Locating the pressure that yields a desired density for H3SeC4 (P2_1/c)

This section locates the pressure at which the calculated density of H3SeC4 (P2_1/c) equals 2.640 g/cm³, within 0.030 g/cm³. All runs use PET-OMat-S+D3(BJ) in UPET 0.3.1. The accessible settings are restricted to 0, 1.5, 3 and 6 GPa.

A first calculation at 0 GPa returns 2.268 g/cm³. The value obtained so far is too low. It is known that pressure raises the density, so the search moves to 1.5 GPa and obtains 2.481 g/cm³. Linear estimation from the two latest runs gives about 2.6 GPa. The nearest available setting is 3 GPa, which returns 2.624 g/cm³. This lies within the tolerance, and the search ends after three runs.